The question is which of 9 films that contain sulfur has an ionisation energy of 6.3 eV, within 0.1 eV. I calculated the ionisation energy one candidate at a time with PBE+D3(BJ) in CP2K 2026.2. I took the crystal structures from an earlier relaxation with PBEsol and did not relax them again.

I collected the band gap of the candidates from earlier calculations in this table:

```
candidate,crystal structure,film,band gap (eV)
Hg2SeS(11-20),P3m1,4.3 Å,1.5
AgGaS2(110),I-42d,4.0 Å,2.6
CdPbS2(10-10),R-3m,3.5 Å,0.6
AlGaS3(010),Cm,7.2 Å,1.4
CuAsS(010),Pnma,5.6 Å,0.9
AgBi2S3Br(010),P2_1/m,10.0 Å,1.1
Zn3TeSeS(11-20),P3m1,8.1 Å,2.0
GaCu2BS4(100),I-4,7.6 Å,1.2
Mg3Se2S(100),I-4m2,8.3 Å,2.9
```

For films that contain sulfur, earlier results show that those with a larger band gap mostly have a higher ionisation energy, so I used that to guide the choice.

1. First I calculated Hg2SeS(11-20) and got 5.5 eV.
2. To bring the value up, AgGaS2(110) is chosen for its larger band gap (2.6 eV). Result: 6.3 eV.

That matches 6.3 eV, so this is the crystal I was after, found in two runs.